Sought: the strain along [111] under uniaxial stress that gives Cu (fcc) a volume per atom of 11.443 Å³, within 0.006 Å³. All runs were made with revTPSS in VASP. No settings other than 0, +0.8, +1.6 and +2.4 % were considered in the calculations.

The search is started at 0 %, where 11.317 Å³ is obtained. The next run used +1.6 %, which gave 11.399 Å³. This setting was chosen on the side indicated by physics, since stretching a crystal usually gives it more volume and the preceding value was too low. A linear estimate through the last two results gives about +2.46 %. The closest available setting, +2.4 %, is used next and yields 11.444 Å³. The target 11.443 Å³ is thereby reached within the tolerance, and no further runs were made.